## Biaxial strain in the (001) plane as a route to a target maximum zone-centre phonon frequency without LO shift in ScAl (CsCl type)

The aim is to find the biaxial strain in the (001) plane at which ScAl (CsCl type) has a maximum zone-centre phonon frequency without LO shift of 293.59 cm⁻¹, within 0.50 cm⁻¹. Each run is a PET-OMAD-S calculation in UPET 0.3.1. The available settings are -2.4, -1.2, 0, +1.2 and +2.4 %, and no others can be run.

The first run, at +2.4 %, gives 283.81 cm⁻¹. The first result, from a setting at the edge of the range, falls short of the target. What is left lies on one side of that setting. The run with +1.2 % follows, and its result is 288.36 cm⁻¹.

By a linear estimate from the last two runs, the target lies at about -0.2 %. The next run uses the nearest setting, 0 %, and gives 292.52 cm⁻¹. The value moved toward the target without reaching it. The next run is further along, at -1.2 %, and gives 294.91 cm⁻¹. The search ends without a match. Between -1.2 % and 0 %, two adjacent settings, the result passes 293.59 cm⁻¹, yet neither lands within the tolerance. 0 % comes closest, giving 292.52 cm⁻¹. Interpolating linearly between them gives a setting of about -0.5 %.